I searched for the share of As replaced by P at which the calculated mean nearest-neighbour distance of InAs (zinc blende) equals 2.5756 Å within 0.0040 Å. All runs used PBEsol+D3 in SIESTA 5.4.2. Only a fixed set of settings could be run, namely 0, 25, 50, 75 and 100 %.

The first run, at 25 %, gave 2.5920 Å. The value was too high. Since one run alone does not indicate the direction, a second run followed at 50 %, giving 2.5764 Å. With this value inside the tolerance, I ended the search, having made two runs.